# Worked solution: matching the volume per atom of Zr3Hf4Sn (Pmm2) by choice of strain along [010] under uniaxial stress

The task is to find the strain along [010] under uniaxial stress that brings the volume per atom of Zr3Hf4Sn (Pmm2) to 21.625 Å³ within 0.007 Å³. I use PBEsol in VASP for each run. I can only carry out calculations at -1.5, -1, -0.5 and 0 % and at no other setting.

I start at 0 %, which gives 21.762 Å³. -1 % is the next setting I try, because the value is too high and stretching a crystal usually gives it more volume. It yields 21.674 Å³.

A linear estimate from the last two runs puts the target at about -1.56 %. I use the nearest setting, -1.5 %, and obtain 21.630 Å³. With this I have met the target of 21.625 Å³ after three runs.